Search for a chosen maximum zone-centre phonon frequency without LO shift among crystals that contain indium

Which of 9 crystals that contain indium has a maximum zone-centre phonon frequency without LO shift of 238 cm⁻¹, within 20 cm⁻¹? The maximum zone-centre phonon frequency without LO shift is calculated for one candidate at a time, with HSE06 in the unnamed plane-wave code.

The volume per atom of every candidate is known from earlier calculations. It is listed in the following table.

| candidate | structure | volume per atom (Å³) |
|---|---|---|
| In2Rh | I4/mcm | 20.2 |
| La2AlInO6 | R-3 | 12.4 |
| In2Cu | P4/mmm | 21.7 |
| In5Ag | P4/mmm | 24.8 |
| In2Rh | P4/mmm | 21.0 |
| InMo3 | P4/mmm | 16.9 |
| Zr3In | I4/mmm | 22.5 |
| La2ScInO6 | R-3 | 13.6 |
| In2Ni6C | Fm-3m | 11.8 |

For crystals that contain indium, earlier results link a larger volume per atom with a lower maximum zone-centre phonon frequency without LO shift in most cases. The choice of the next candidate followed this rule.

The search starts with La2AlInO6. The result is 709 cm⁻¹.

This lies above the target. A larger volume per atom is needed. In2Cu has 21.7 Å³ and gives 173 cm⁻¹.

The last two results define a straight line. It reaches the target near a volume per atom of 20.6 Å³. In2Rh (P4/mmm), with 21.0 Å³, is closest. It yields 209 cm⁻¹.

The value is too low. The search moves to a smaller volume per atom. In2Rh (I4/mcm), with 20.2 Å³, gives 231 cm⁻¹.

This crystal is the one sought. The search needed four runs in total.